We searched 11 crystals that contain zirconium for a density of 13.9 g/cm³ (within 0.4 g/cm³). The density of each candidate was computed in turn with r2SCAN in the unnamed code.

The mean atomic mass of each candidate is already available, as the following table shows.

| candidate | structure | mean atomic mass (u) |
|---|---|---|
| ZrNi3 | P6_3/mmc | 66.83 |
| ZrVSi2 | P4/mmm | 49.58 |
| Sr2ZrPbO6 | I4/m | 56.97 |
| ZrIr3 | P6_3/mmc | 166.97 |
| ZrTiO4 | I-4m2 | 33.85 |
| LiZr2BiO6 | P4/mmm | 49.44 |
| BaZr2SnO6 | Pmm2 | 53.45 |
| Zr4HfTiN6 | Cm | 56.27 |
| ZrS | rock salt | 61.64 |
| BaSr3Zr2Sn2O12 | I4mm | 50.60 |
| ZrW3N4 | Pm-3m | 87.35 |

Earlier results for crystals that contain zirconium show that those with a higher mean atomic mass mostly have a higher density, and we use this to guide the choice among them.

We begin with Sr2ZrPbO6, whose density comes out at 6.6 g/cm³.

This is too low, so we turn to a crystal with a higher mean atomic mass: ZrW3N4, whose mean atomic mass is 87.35 u. It gives 13.7 g/cm³.

The result falls within the tolerance, so this is the crystal the search was after.